We search 16 crystals that contain tantalum for a longitudinal speed of sound of 4.10 km/s, within 0.10 km/s. Each candidate needs its own calculation. These use PET-OMat-S in UPET.

Previous calculations provide the mean nearest-neighbour distance for all candidates. They are listed in the following table.

| candidate | mean nearest-neighbour distance (Å) |
|---|---|
| Ta4As3P (C2) | 2.583 |
| TaNbC2 (P-6) | 2.150 |
| Ta2Nb3V2C7 (R3m) | 2.183 |
| TaCr2WN2 (P4mm) | 2.082 |
| Ta3Nb4W (Pmmm) | 2.836 |
| Ta3Mo2 (I4/mmm) | 2.777 |
| TaNi6Si4 (P-6m2) | 2.304 |
| TiTaCu (P4/nmm) | 2.705 |
| Ta3Ga (Pm-3n) | 2.676 |
| Ta3W (P4/mmm) | 2.840 |
| ZrTaNb4N6 (C2/m) | 2.210 |
| TaCoCu (Imma) | 2.528 |
| Ta8NiPt3 (P422) | 2.638 |
| Ta3Nb2 (I4/mmm) | 2.872 |
| Ta4VC5 (Immm) | 2.193 |
| Ta2AlC (R3m) | 2.353 |

Among crystals that contain tantalum, a larger mean nearest-neighbour distance mostly goes with a lower longitudinal speed of sound. This is known from earlier results. It guides the choice of candidates.

The first candidate is ZrTaNb4N6. Its longitudinal speed of sound comes out as 6.77 km/s. The result is above the target. The next candidate should have a larger mean nearest-neighbour distance. We take Ta3W, whose mean nearest-neighbour distance is 2.840 Å. It gives 3.90 km/s. By a straight line through the last two results, we need a mean nearest-neighbour distance of about 2.796 Å. Ta3Mo2 has 2.777 Å, the nearest value left. Its result is 4.50 km/s. The last two results give a linear estimate. The target should lie at a mean nearest-neighbour distance of about 2.819 Å. Among those left, Ta3Nb4W is closest at 2.836 Å. It yields 4.15 km/s. The value agrees with 4.10 km/s within the tolerance. So this crystal is the one we wanted.